Screening crystals of space group P6_3/mmc for a specified maximum zone-centre phonon frequency without LO shift

Which of 12 crystals of space group P6_3/mmc has a maximum zone-centre phonon frequency without LO shift of 354 cm⁻¹, to within 10 cm⁻¹? To answer this, the maximum zone-centre phonon frequency without LO shift is calculated with MACE-MPA-0 in MACE for one candidate at a time. The table below lists the volume per atom of each candidate, taken from earlier calculations.

| candidate | volume per atom (Å³) |
|---|---|
| Li2AuP | 15.618 |
| CsTaCl3 | 27.820 |
| Cu3Sn | 14.501 |
| InCoO3 | 12.146 |
| In2Cu2O5 | 13.163 |
| Nb2SiAs | 17.340 |
| LiMgSn | 22.060 |
| CoSiGe | 14.579 |
| Li2MgPb | 22.720 |
| InAgO2 | 15.572 |
| NbMnC2 | 9.855 |
| WMoN2 | 9.919 |

The choice is guided by a trend in earlier results for crystals of space group P6_3/mmc: those with a larger volume per atom mostly show a lower maximum zone-centre phonon frequency without LO shift.

The search begins with InCoO3, whose maximum zone-centre phonon frequency without LO shift is calculated to be 482 cm⁻¹.

To lower the result, the search moves to a larger volume per atom, selecting Nb2SiAs (17.340 Å³). The value obtained is 359 cm⁻¹.

Accordingly, this is the crystal that was looked for, and no further candidates need be examined.